**Which of the crystals of space group P2/m that contain oxygen has the wanted bulk modulus**

Which of 12 crystals of space group P2/m that contain oxygen has a bulk modulus of 271 GPa, within 3 GPa? The bulk modulus is calculated for one candidate at a time with SevenNet-l3i5+D3(BJ) in SevenNet 0.13.0.

Earlier calculations give the volume per atom of each candidate:

| candidate | volume per atom (Å³) |
|---|---|
| Cd4SiSnO8 | 12.06 |
| AlInCu2O4 | 11.86 |
| AlGaCu2O4 | 10.49 |
| GeSn3O8 | 11.68 |
| TaSbO5 | 13.92 |
| Bi4Te4SO | 28.35 |
| ScAlCu2O4 | 11.31 |
| Cd4SiGeO8 | 11.44 |
| HfCd4SiO8 | 12.11 |
| Si2GeSnO8 | 9.28 |
| SiGeSn2O8 | 10.48 |
| Si3GeO8 | 8.26 |

Earlier results for crystals of space group P2/m that contain oxygen show that those with a larger volume per atom mostly have a lower bulk modulus. This guides the choice among the candidates.

1. We begin with Cd4SiSnO8. Its bulk modulus comes out as 157 GPa.
2. This is too low, so a crystal with a smaller volume per atom is next: Si3GeO8, with 8.26 Å³. It gives 270 GPa.

The search stops here, since this crystal meets the requirement. It took two runs.